**A hunt through crystals that contain platinum for a given volume per atom**

Among 13 crystals that contain platinum, we search for one with a volume per atom of 14.4 Å³, within 0.2 Å³, calculating each candidate in turn with PBEsol in Quantum ESPRESSO.

The mean atomic mass of every candidate is already known, as the table below lists.

```
candidate	structure	mean atomic mass (u)
Co7Pd6Pt	P4/mmm	89.01
Li3Fe3PtO8	R-3m	34.10
FePd6Pt	P4/mmm	111.18
La2VPtO6	P4/mmm	61.98
Li2Pt	P6_3/mmc	69.65
PtIr3	Pmmn	192.94
AlPt7	Fm-3m	174.07
FeCo6Pt	P4/mmm	75.57
HfPt	Cmcm	186.79
MnFe3NiPt	Pm	79.37
Co2Ni3Pt3	P4mm	109.90
TiPtGe	half-Heusler	105.19
TiPt	CsCl type	121.47
```

For crystals that contain platinum, earlier results link the two properties: where the mean atomic mass is higher, the volume per atom is mostly larger too. That pattern steers the search.

We begin with Co7Pd6Pt, which gives 12.8 Å³. The result falls short. The next candidate, TiPt, has a higher mean atomic mass of 121.47 u and yields 15.5 Å³. On a straight line, the target sits at a mean atomic mass around 108.25 u. We pick Co2Ni3Pt3, whose mean atomic mass of 109.90 u comes closest, and obtain 12.3 Å³. A linear estimate from the last two results points to a mean atomic mass near 117.49 u. The closest candidate left is FePd6Pt, at 111.18 u, which yields 14.3 Å³. With that, the search finds its crystal and ends.